**Mean nearest-neighbour distance of PdPtSi (P-62m) as a function of thickness of a film with (10-10) faces**

The target is a mean nearest-neighbour distance of 2.419 Å for PdPtSi (P-62m), within 0.002 Å. The setting to vary is the thickness of a film with (10-10) faces. Each run uses PBEsol in VASP. We can run the calculation at 5.6, 11.1, 16.7 and 22.2 Å only.

We begin at 5.6 Å and get 2.393 Å. The first run sat at an end of the range. Its value was too low. So only the settings on one side are left. We try 16.7 Å next and get 2.419 Å. The result is close enough to 2.419 Å. The search ends after two runs.